Target: a shear modulus of 34.0 GPa, give or take 1.0 GPa. Candidates: 13 crystals that contain antimony. Method: LDA in VASP 6.6.1, one crystal per run.

Earlier calculations give the mean nearest-neighbour distance for each candidate, as follows.

```
candidate              mean nearest-neighbour distance (Å)
InAlSb2 (P-4m2)                                      2.696
BiSb (R3m)                                           2.989
Li3Sb (Fm-3m)                                        2.778
B3SbAsP (P3m1)                                       2.024
GaAlSb2 (P3m1)                                       2.634
ScPdSb (half-Heusler)                                2.704
Al3GaSb4 (P-4m2)                                     2.645
Li2PdSb (F-43m)                                      2.701
AlGaSbAs (R3m)                                       2.487
Al2SbAs (P3m1)                                       2.516
AlGa3SbAs3 (Pmm2)                                    2.467
BiSb (rock salt)                                     3.131
Al3Sb2As (Imm2)                                      2.520
```

Earlier results for crystals that contain antimony show that those with a larger mean nearest-neighbour distance mostly have a lower shear modulus. That guides the choice here. The first crystal calculated is Li3Sb. Result: 29.7 GPa. The result is below the target, so we move to a smaller mean nearest-neighbour distance. Li2PdSb has 2.701 Å and gives 33.5 GPa. This is the crystal that was sought, with a value matching 34.0 GPa.